Here is how I found the share of Cd replaced by Mg at which CdSe (zinc blende) has a density of 4.53 g/cm³, to within 0.10 g/cm³. All runs were done with PBEsol in the unnamed plane-wave code. I should add that I can only run the calculations at 0, 25, 50, 75 and 100 % and at nothing in between.

I started at 100 % and got 3.28 g/cm³.

Since the starting run sat at the extreme end of the range and its result was already too low, the search could only move the other way. I tried 50 % next and got 4.51 g/cm³. Since this lies within the tolerance, the search was complete after two runs.